At which biaxial strain in the (0001) plane does the volume per atom of AlInAsP (R3m) reach 24.05 Å³, within 0.03 Å³? We answer this with PBEsol calculations in GPAW. The available settings are -1.5, -1, -0.5 and 0 %, and no others can be used for a run.

The first run, at −1 %, gives 23.70 Å³. The current value is too low, and since stretching a crystal usually gives it more volume, we choose −0.5 % for the next run. It yields 23.87 Å³. A straight line through the last two runs reaches the target at about +0.03 %. The nearest setting available is 0 %, and it gives 24.04 Å³. This matches the target of 24.05 Å³ within the tolerance, so the search stops after three runs.

The table below lists every run described above, in the order in which it was made.

```
strain (%)  volume per atom (Å³)
−1                         23.70
−0.5                       23.87
0                          24.04
```